We search 13 crystals that contain cadmium for one with a maximum zone-centre phonon frequency without LO shift of 297.0 cm⁻¹, within 30.0 cm⁻¹, and calculate each candidate in turn with SevenNet-l3i5 in SevenNet 0.13.0.

For each candidate, we already know the bulk modulus from previous calculations. The table collects these values.

| candidate | bulk modulus (GPa) |
|---|---|
| MgCdPb2As4 (I-4) | 49.2 |
| AlInCdO4 (Imma) | 147.1 |
| VCd2Ge (P4/mmm) | 67.0 |
| Cd2HgSe2S (I-4m2) | 47.2 |
| MgAl4CdO8 (F-43m) | 183.2 |
| SrHf2CdO6 (Fm-3m) | 166.5 |
| Cd4PbS5 (C2/m) | 65.8 |
| MgZnCdS3 (P3m1) | 57.7 |
| Al4CdCuO8 (F-43m) | 176.5 |
| In2CdTe2Se2 (C2) | 21.7 |
| Cd5SeS4 (C2/m) | 67.9 |
| InCdAg2 (Pmm2) | 60.2 |
| MgCdO2 (P4/nmm) | 135.3 |

Among crystals that contain cadmium, a higher bulk modulus mostly goes with a higher maximum zone-centre phonon frequency without LO shift, according to earlier results. This guides which candidate we try.

For VCd2Ge, the first candidate, we get 153.0 cm⁻¹.

Too low, so we pick MgCdO2, with a higher bulk modulus of 135.3 GPa, and get 545.5 cm⁻¹.

Since the value is too high, we try Cd5SeS4, which has a lower bulk modulus (67.9 GPa). It gives 248.7 cm⁻¹.

The search ends here without a match. The results so far and the search rule place the wanted crystal at a bulk modulus between 67.9 GPa and 135.3 GPa, but none of the untried candidates falls in that range. The closest result is that of Cd5SeS4, at 248.7 cm⁻¹.